Tuning the electronic permittivity of PbTiO3 (P4mm) through the biaxial strain in the (001) plane

This search aims to find the biaxial strain in the (001) plane at which PbTiO3 (P4mm) attains an electronic permittivity of 7.360, to within 0.020, using PBEsol calculations in VASP. Because the runs could be performed only at 0, +0.8, +1.6 and +2.4 %, the search for the wanted value is restricted to these settings.

At 0 %, the initial run gives 7.189. With the first run at a limit of the range and its value too low, the search could move in one direction only. It turned next to +0.8 %, and the result was 7.352. The result falls within the tolerance, which ends the search after two runs.